## Search over the biaxial strain in the (0001) plane for a specified minimum direct gap in WMoSeS3 (P3m1)

At what biaxial strain in the (0001) plane does the minimum direct gap of WMoSeS3 (P3m1) reach 1.177 eV, to within 0.030 eV? This is answered with a series of PBE+D3(BJ) calculations in VASP 6.6.1. The workflow supports runs at the following settings only: -2, -1, 0, +1 and +2 %.

A first calculation at 0 % returns 1.030 eV.
This is too low, and one run does not show which way to go, so a second run is made at +1 %. It gives 0.902 eV.
The last two runs, joined by a straight line, point to about -1.1 %. Running at the nearest available setting, -1 %, gives 1.166 eV.
The result is close enough to 1.177 eV, and the search stops here after three runs.